The question is which of 16 crystals of space group Pmma has a formation energy of −0.50 eV/atom, within 0.10 eV/atom. The formation energy is calculated for one candidate at a time with PBEsol in CP2K 2026.2. Each candidate's mean atomic mass is already available and appears in the table below.

| candidate | mean atomic mass (u) |
|---|---|
| IrMo | 144 |
| NiAu3Sn4 | 141 |
| HfSiO4 | 45 |
| TiWO4 | 49 |
| SiGeO4 | 27 |
| Pt2SiGe | 123 |
| Pd2SiGe | 78 |
| TiSiO4 | 23 |
| BaCuO2 | 58 |
| MnCrTe2 | 91 |
| NbVO4 | 35 |
| PtSi | 112 |
| CaHfAl2O6 | 37 |
| TaVO4 | 49 |
| PdGe | 90 |
| SiGe | 50 |

Earlier results for crystals of space group Pmma show that those with a higher mean atomic mass mostly have a higher formation energy. This guides the choice of the next candidate.

First candidate: BaCuO2, with a formation energy of −1.62 eV/atom. Too low, so I pick MnCrTe2, whose mean atomic mass is higher at 91 u. Its result is −0.15 eV/atom. A straight line through the last two results puts the target at a mean atomic mass of about 83 u. Of those left, Pd2SiGe comes nearest (78 u). It gives −0.45 eV/atom. The search is complete after three runs, since this crystal is the one that was looked for.